Which of 12 crystals of space group Pc has a band gap of 4.59 eV, within 0.20 eV? To answer this, the candidates are calculated one at a time with GLLB-SC in GPAW. The crystal structures had been relaxed with PBEsol before these calculations. For each candidate, the known mean atomic mass is listed below.

```json
[
  {"candidate": "ZrHfO4", "mean atomic mass (u)": 56},
  {"candidate": "Ga4As3P", "mean atomic mass (u)": 67},
  {"candidate": "Mg2GeSnN4", "mean atomic mass (u)": 37},
  {"candidate": "AlGaAsP", "mean atomic mass (u)": 51},
  {"candidate": "HfTiO4", "mean atomic mass (u)": 48},
  {"candidate": "PdPtBr4", "mean atomic mass (u)": 104},
  {"candidate": "PdPtI4", "mean atomic mass (u)": 135},
  {"candidate": "NaInI2O6", "mean atomic mass (u)": 49},
  {"candidate": "Fe2GeSeS2", "mean atomic mass (u)": 55},
  {"candidate": "GeSeS", "mean atomic mass (u)": 61},
  {"candidate": "ZrTiO4", "mean atomic mass (u)": 34},
  {"candidate": "SiGeO4", "mean atomic mass (u)": 27}
]
```

Earlier work on crystals of space group Pc gives a rule. A higher mean atomic mass mostly means a smaller band gap. The search follows this rule.

1. The search starts with Ga4As3P. It gives 1.45 eV.
2. Since this is too low, SiGeO4 is chosen next. Its mean atomic mass, 27 u, is lower. It gives 7.37 eV.
3. A linear estimate from the last two results places the target near a mean atomic mass of 46 u. The closest remaining candidate is HfTiO4 (48 u). It gives 4.64 eV.

That matches the target. No further crystal needs to be checked.